Among 11 crystals that contain ruthenium, which one has a net spin moment per atom of 0.449 μB, within 0.040 μB? PBE calculations in GPAW are run for one candidate at a time.

From earlier calculations, the candidates have the following values of density of states near the Fermi level.

| candidate | structure | DOS within 0.2 eV of the Fermi level (states/eV per atom) |
|---|---|---|
| Fe2NiRu | P4/mmm | 1.67 |
| Co2Ru | CdI2 type | 1.47 |
| Ru3Si | Fm-3m | 1.32 |
| Sr2RuSnO6 | C2/m | 0.50 |
| ScFe2RuO6 | R3 | 0.42 |
| Co5Ru3 | Pmm2 | 1.18 |
| AlNi6Ru | P4/mmm | 1.06 |
| Zr2CoNi2RuSi4 | C222 | 0.50 |
| Sr2HfRuO6 | P4/mmm | 0.24 |
| CrRuN2 | P3m1 | 0.44 |
| AlRuBi2O6 | I4/m | 0.49 |

For crystals that contain ruthenium, density of states near the Fermi level and net spin moment per atom mostly rise together: a higher density of states near the Fermi level, a larger net spin moment per atom. This guides which candidate comes next.

First candidate: Sr2RuSnO6, with 0.200 μB. Below the target. A higher density of states near the Fermi level is needed, so AlNi6Ru comes next, with 1.06 states/eV per atom. Its result is 0.473 μB. This crystal meets the target. Done.